### Search over pressure for a chosen maximum atomic spin moment of LaFeO3 (R-3c)

Which pressure brings the maximum atomic spin moment of LaFeO3 (R-3c) to 2.385 μB, give or take 0.010 μB? The answer comes from PBEsol calculations in VASP. The data set covers 0, 4, 8 and 12 GPa and no intermediate settings.

The first run, at 0 GPa, gives 2.548 μB.
Starting from an end of the range produced a value that was too high, so all remaining candidates lie on one side. Next in line is 4 GPa, with a result of 2.442 μB.
The last two runs, joined by a straight line, point to about 6.2 GPa. The nearest setting available is 8 GPa, and it gives 2.390 μB.
This is within the tolerance, so the search ends here.